## Search for a formation energy target among crystals of space group P-6m2 that contain sulfur

The task is to find, among 11 crystals of space group P-6m2 that contain sulfur, one with a formation energy within 0.05 eV/atom of −1.21 eV/atom. Each candidate requires a separate PBE calculation in VASP.

Known mean nearest-neighbour distance of the candidates (earlier calculations):

| candidate | mean nearest-neighbour distance (Å) |
|---|---|
| La2ZrS2N2 | 2.51 |
| Al4AsPS3 | 2.43 |
| Y2MgS4 | 2.53 |
| Mg3Se2S | 2.70 |
| Fe2TeS | 2.43 |
| Ni3GeS4O | 2.20 |
| Y2ZrS2N2 | 2.46 |
| Sc2ZrS2N2 | 2.37 |
| Y2Te2S | 2.91 |
| Y2MgGeS6 | 2.53 |
| Ti2P4S | 2.35 |

Earlier results for crystals of space group P-6m2 that contain sulfur show that those with a larger mean nearest-neighbour distance mostly have a lower formation energy. This guides the choice of the next candidate.

Calculation begins with Al4AsPS3, which gives −0.44 eV/atom.

Since the value lies above the target, Mg3Se2S is chosen for its larger mean nearest-neighbour distance of 2.70 Å. It yields −1.22 eV/atom.

This crystal is the one sought, and the search ends after two runs.